### Picking one of the crystals that contain magnesium by its elastic constant C12

We have 13 crystals that contain magnesium. We want one with an elastic constant C12 of 127.89 GPa, give or take 4.00 GPa. Each candidate is calculated in turn with PBEsol in VASP 6.6.1. The formation energy of every candidate is known from earlier calculations. Here they are.

```json
[
  {"candidate": "MgGeO2", "structure": "R-3m", "formation energy (eV/atom)": -1.699},
  {"candidate": "Mg2PCl", "structure": "P-6m2", "formation energy (eV/atom)": -0.946},
  {"candidate": "MgCd3Te2S2", "structure": "R3m", "formation energy (eV/atom)": -0.589},
  {"candidate": "MgFeO2", "structure": "P4/mmm", "formation energy (eV/atom)": -1.669},
  {"candidate": "Mg4SiGeO8", "structure": "P3m1", "formation energy (eV/atom)": -2.627},
  {"candidate": "MgPbO3", "structure": "R3c", "formation energy (eV/atom)": -1.713},
  {"candidate": "MgTiO3", "structure": "R3c", "formation energy (eV/atom)": -3.057},
  {"candidate": "CsMgSb", "structure": "P4/nmm", "formation energy (eV/atom)": -0.604},
  {"candidate": "MgZn2Te2Se", "structure": "I-4m2", "formation energy (eV/atom)": -0.588},
  {"candidate": "Mg4Sc", "structure": "I4/m", "formation energy (eV/atom)": 0.027},
  {"candidate": "Sr2Mg3As2O2", "structure": "I4/mmm", "formation energy (eV/atom)": -1.731},
  {"candidate": "CaMg2BiP", "structure": "P3m1", "formation energy (eV/atom)": -0.711},
  {"candidate": "SrMg2Sb2", "structure": "P-3m1", "formation energy (eV/atom)": -0.758}
]
```

We know something from earlier results. In crystals that contain magnesium, the elastic constant C12 is mostly lower when the formation energy is higher. The search uses this. The first candidate is MgPbO3. Its elastic constant C12 comes out as 100.56 GPa. The last result is too low. So the next candidate has a lower formation energy: Sr2Mg3As2O2, at -1.731 eV/atom. It gives 51.93 GPa. This goes against the rule of thumb: Sr2Mg3As2O2 lies further from the target. The formation energy alone does not decide the outcome. We go on. We are below the target. We pick a crystal with a lower formation energy. That is MgTiO3, with -3.057 eV/atom, and it gives 130.24 GPa. This is the crystal we were looking for. Its result matches the target, 127.89 GPa.